Goal: which of 14 crystals that contain tellurium has a formation energy of −0.6866 eV/atom, within 0.0500 eV/atom? Formation energy calculated one candidate at a time, with r2SCAN in VASP.

Each candidate's mean atomic mass is already available. Here it is.

| candidate | mean atomic mass (u) |
|---|---|
| AsTe (P6_3/mmc) | 101.3 |
| Ga2TeSe (P4/mmm) | 86.5 |
| NaBiTe2 (P4/mmm) | 121.8 |
| Cd2Pb2TeSeS2 (Amm2) | 113.7 |
| Mg3Cd2Te3Se2 (Cm) | 83.8 |
| SrGa2Te4 (Cccm) | 105.4 |
| NaIn3Sb2Te2 (P-4m2) | 108.3 |
| Cd6TeSe4S (Cm) | 95.8 |
| Cd4TeSeS2 (Pmmm) | 90.0 |
| Mg6Te4SeS (P3) | 63.9 |
| In3Te4 (Fd-3m) | 122.1 |
| Hg5Te4S (R3m) | 154.5 |
| SnPbTeSe (P4/nmm) | 133.1 |
| BiTe (zinc blende) | 168.3 |

Among crystals that contain tellurium, earlier results link a higher mean atomic mass to a higher formation energy in most cases. The choice follows this.

Started with SnPbTeSe. Got −0.4598 eV/atom.

Too high. Next comes In3Te4, whose mean atomic mass is lower at 122.1 u. Its result is −0.3602 eV/atom.

In3Te4 moved away from the target, against the rule of thumb. So mean atomic mass is not all that counts. Search continues. Over target, so lower mean atomic mass next. Candidate AsTe, mean atomic mass 101.3 u. Result: 0.3426 eV/atom.

Result for AsTe went the wrong way. Mean atomic mass alone does not decide it. Continuing. Over target, so lower mean atomic mass next. Candidate Mg6Te4SeS, mean atomic mass 63.9 u. Result: −1.2015 eV/atom.

Linear estimate for mean atomic mass: 76.4 u. Mg3Cd2Te3Se2 is closest among those left, with 83.8 u. Value −0.9680 eV/atom.

This is below the target, so a crystal with a higher mean atomic mass is next: Cd6TeSe4S, with 95.8 u. It gives −0.7165 eV/atom.

The crystal we looked for is found. The search ends.